Finding the pressure that gives Ba4Ti3O10 (Cmce) its target lattice parameter b

At which pressure does the lattice parameter b of Ba4Ti3O10 (Cmce) hit 5.6361 Å, within 0.0060 Å? We find out by running r2SCAN calculations in VASP. Keep in mind that the calculations can only be done at 0, 3, 6 and 9 GPa.

Our first run is at 0 GPa. It comes out at 5.6802 Å. So far the result is too high. We know that pressure usually shortens the lattice parameters, so that points to 3 GPa as the next setting. It gives 5.6319 Å. Good enough: it is inside the tolerance band around 5.6361 Å, so no further runs are needed.